For Ti3NbO8 (Pmm2), we look for the biaxial strain in the (100) plane that gives a density of 2.86 g/cm³, to within 0.01 g/cm³. Each run is a PBEsol calculation in SIESTA 5.4.2. The choice is restricted to 0, +1.5, +3 and +4.5 %, since these are the only settings at which a run can be made.

The first run, at 0 %, gives 2.90 g/cm³. So far the value is too high. Physics gives a clear hint here: stretching a crystal usually lowers its density. Following that hint, we move to +1.5 % and obtain 2.85 g/cm³. This is within the tolerance, and the search ends here after two runs.